To find the share of V replaced by Cr at which V3Si (Pm-3n) attains a lattice parameter a of 4.6328 Å, within 0.0020 Å, we performed a series of PBEsol calculations with the unnamed plane-wave code. Since runs are possible only at 0, 4.17, 8.33 and 16.67 %, the answer is restricted to these values.

We began at 0 %, where the calculation yields 4.6493 Å. With the first run at the edge of the range giving too high a value, the search could continue in one direction only, and the run at 4.17 % then gave 4.6412 Å. The straight line defined by the last two results crosses the target at approximately 8.5 %, so the next run was made at 8.33 %, the nearest available setting. It yields 4.6329 Å. The result is thus within the tolerance, and the search concluded after three runs in total.